# Search over biaxial strain in the (0001) plane for a given density in Bi6Te5Se (P3m1)

This section looks for the biaxial strain in the (0001) plane at which the density of Bi6Te5Se (P3m1) is 8.42 g/cm³, within 0.01 g/cm³. All runs use PBE+D3(BJ) in Quantum ESPRESSO. The accessible settings are limited to -3, -2, -1 and 0 %, and no intermediate values can be run.

The search starts at 0 %, which gives 8.35 g/cm³.

At this stage the value is too low. Given that stretching a crystal usually lowers its density, −2 % is the setting to try next, and it gives 8.49 g/cm³.

A straight line through the last two runs reaches the target at about −1.0 %. The nearest available setting is −1 %, which gives 8.42 g/cm³.

That result lies within the tolerance, so the search stops here after three runs.